A search over crystals that contain vanadium for a given elastic constant C33

The task is to find, among 10 crystals that contain vanadium, a crystal with an elastic constant C33 of 241.80 GPa, within 10.00 GPa. Candidates are calculated one after another with r2SCAN in VASP. Values of the volume per atom from earlier calculations are available for all candidates and are listed below.

```
candidate	volume per atom (Å³)
VB2 (P6/mmm)	7.8
VO2 (rutile)	9.8
VAl3 (I4/mmm)	14.4
VS (I4_1md)	13.2
VN (NiAs type)	8.5
V2Al (I4/mmm)	14.0
VSe (WC type)	15.4
VN (wurtzite)	10.6
V2Ga (I4/mmm)	13.7
V2Sn (I4/mmm)	15.7
```

Earlier results for crystals that contain vanadium show that those with a larger volume per atom mostly have a lower elastic constant C33. This guides the choice of the next candidate.

1. The first candidate is VN (NiAs type), and its elastic constant C33 comes out as 827.92 GPa.
2. Since the value lies above the target, V2Sn follows, with its larger volume per atom of 15.7 Å³. It yields 244.42 GPa.

Since this is within the tolerance, this crystal is the one that was looked for.